I looked for a crystal among 9 crystals of space group P6_3/mmc with a band gap of 3.39 eV within 0.10 eV, calculating one candidate at a time with AM05 in VASP. These values rest on structures relaxed with PBEsol.

The table gives the known mean atomic mass of each candidate.

\begin{tabular}{lr}
\hline
candidate & mean atomic mass (u) \\
\hline
Ba3Nb2PbO9 & 63.27 \\
ZrMn2 & 67.03 \\
SrHfO3 & 62.82 \\
ReB2 & 69.28 \\
SrZrO3 & 45.37 \\
Mo2AlN & 58.22 \\
CrMo2N & 64.48 \\
SiGe & 50.36 \\
SrTiO3 & 36.70 \\
\hline
\end{tabular}

For crystals of space group P6_3/mmc, earlier results show a smaller band gap mostly in those with a higher mean atomic mass. The search follows this.

For ReB2, the first candidate, the result is 0.00 eV. The value is too low, so a lower mean atomic mass is needed. SrZrO3, at 45.37 u, gives 3.37 eV. This crystal is the one being sought, so the search ends after two runs.